We look for the pressure that gives CuI (zinc blende) a mean nearest-neighbour distance of 2.563 Å, within 0.002 Å, using PBEsol calculations in Quantum ESPRESSO. The available runs cover 0, 0.5, 1 and 2 GPa and nothing in between.

At 0 GPa, the first calculation yields 2.571 Å.

The value so far is too high. Since pressure usually brings the atoms closer together, the next setting to try is 1 GPa, which gives 2.555 Å.

The last two results, joined by a straight line, suggest about 0.50 GPa. At 0.5 GPa, the nearest setting on offer, the value is 2.563 Å.

The value meets the target of 2.563 Å within the tolerance. The search is complete after three runs.